Search over pressure for the target lattice parameter a of Zn3SeS2 (P3m1)

The goal is the pressure that brings the lattice parameter a of Zn3SeS2 (P3m1) to 3.8920 Å, with a tolerance of 0.0050 Å. The runs use SevenNet-0 in SevenNet 0.13.0. Only the settings 0, 1.5, 3 and 6 GPa are available for runs.

A first run at 0 GPa returns 3.9202 Å. The value so far is too high. Since pressure usually shortens the lattice parameters, the search moves to 1.5 GPa, which gives 3.8917 Å. The target of 3.8920 Å is met within the tolerance, so no further run is needed.